The density of states near the Fermi level of Ce4Cu2AuPd (Pmmm) is to be brought to 2.13 states/eV per atom, within 0.01 states/eV per atom, by choosing the pressure. Calculations use PBE in VASP 6.6.1. Only the settings 0, 1, 2, 3 and 4 GPa are available for calculation.

At 0 GPa, the first run yields 2.34 states/eV per atom. A value that is too high at the end of the range leaves only one direction open. This was the case for the first run. The next run used 2 GPa. The calculation gave 2.18 states/eV per atom. A straight line through the last two runs reaches the target at about 2.6 GPa. The nearest available setting is 3 GPa, which gives 2.13 states/eV per atom. This result matches the target of 2.13 states/eV per atom within the tolerance. The search ends here, after three runs.